Choice of biaxial strain in the (0001) plane for a target band gap in CaMg2Sb2 (P-3m1)

We look for the biaxial strain in the (0001) plane at which CaMg2Sb2 (P-3m1) has a band gap of 1.198 eV, within 0.020 eV. The runs use HSE06@PBE in GPAW. The structures used here are those relaxed with PBEsol. Runs can be carried out at 0, +1, +2 and +3 % and at no other setting.

The search begins at +3 %, where the value is 0.989 eV. The first run, made at the end of the available range, gave too low a value. This leaves the settings on one side only. Of these, +1 % is next, and it yields 1.206 eV. The result lies within the tolerance, and the search stops here, after two runs. An exact value of 1.198 eV corresponds, by interpolation, to about +1.07 %.